### Al3Ni (R-3m): determination of the thickness of a film with (11-20) faces required for a specified work function

The aim is to establish, by PBEsol calculations in Quantum ESPRESSO 7.5, the thickness of a film with (11-20) faces at which the work function of Al3Ni (R-3m) equals 4.27 eV to within 0.01 eV. Only the settings 4.2, 5.6, 7 and 8.4 Å are available for calculation.

The first run, at 5.6 Å, gives 4.33 eV. Too high, and the direction is not yet known, so a second point was taken at 4.2 Å, giving 4.47 eV. That moved away from the target, so we went the other way, to 8.4 Å, which gives 4.23 eV. The target lies between the results at 5.6 Å and 8.4 Å, so the next run was at 7 Å, between them. It gives 4.27 eV. That lies within tolerance, and no further runs are needed.